# Identifying a crystal with a given mean nearest-neighbour distance among crystals that contain gallium

The aim was to find, among 12 crystals that contain gallium, a crystal whose mean nearest-neighbour distance equals 2.06 Å to within 0.02 Å. Each candidate was calculated in turn using r2SCAN+D3(BJ) in the unnamed plane-wave code.

The candidates and their known mean atomic masses are listed in the table below.

| candidate | structure | mean atomic mass (u) |
|---|---|---|
| ScGa3O6 | R-3 | 35.0 |
| GaSe | R3m | 74.3 |
| AlGaInAs3 | Imm2 | 72.7 |
| GaSe | P6_3/mmc | 74.3 |
| AlGa3GeSb2Te | Cm | 85.0 |
| AlGa3In2N6 | C2/m | 45.8 |
| GaInO3 | R32 | 46.5 |
| ScGaN2 | P3m1 | 35.7 |
| Ga2S3 | R-3m | 47.1 |
| GaSe | P-6m2 | 74.3 |
| Ga2CuAgTe2Se2 | C2 | 90.5 |
| GaInCu2O4 | P-3m1 | 47.0 |

Earlier data for crystals that contain gallium suggest that the mean atomic mass and the mean nearest-neighbour distance vary together: where the mean atomic mass is higher, the mean nearest-neighbour distance is mostly larger as well. The choice of candidates followed this pattern.

AlGa3GeSb2Te was calculated first, with a mean nearest-neighbour distance of 2.52 Å.

Since the value was too high, Ga2S3 was calculated next, its mean atomic mass of 47.1 u being lower. The result was 2.39 Å.

With the result above the target, the search moved to ScGaN2, whose mean atomic mass is lower at 35.7 u, and obtained 1.98 Å.

Since the value was too low, AlGa3In2N6 was calculated next, its mean atomic mass of 45.8 u being higher. The result was 2.10 Å.

The search was therefore concluded without a match. The results, taken together with the guiding rule, place the mean atomic mass of the sought crystal between 35.7 u and 45.8 u, whereas no remaining candidate lies in that interval. Of the crystals examined, AlGa3In2N6 came nearest, with 2.10 Å.